Suppose we need the band gap of MgCd2Se3 (P3m1) to be 1.442 eV, within 0.020 eV. Calculations with PBEsol in SIESTA 5.4.2 tell us which share of Cd replaced by Zn achieves this. All structures were first relaxed with r2SCAN and then used as they were. Calculations are available only at the following settings: 0, 33.3, 66.7, 83.3 and 100 %.

A first calculation at 83.3 % yields 1.492 eV. Being above the target, this result calls for a second run to find the trend. At 66.7 % we obtain 1.401 eV. Between 66.7 % and 83.3 % the result passes through 1.442 eV, but no available setting lies close enough to it. The best we can offer is 66.7 %, which gives 1.401 eV. If the results change linearly between the two settings, the target would be met at about 74 %.